Goal: find the biaxial strain in the (10-10) plane at which the mean nearest-neighbour distance of Co2NiRuSi8 (R3m) equals 2.329 Å to within 0.001 Å. Method: PET-OMat-S calculations in UPET. The available settings are -2, -1, 0, +1 and +2 %. Values between them cannot be run.

At 0 %, the first run gives 2.324 Å.

At this point the result is too low. It is known that stretching a crystal usually moves its atoms apart. Applying this, the next setting is +1 %, and the run gives 2.329 Å. This lies within the tolerance around the target, and the search is complete after two runs.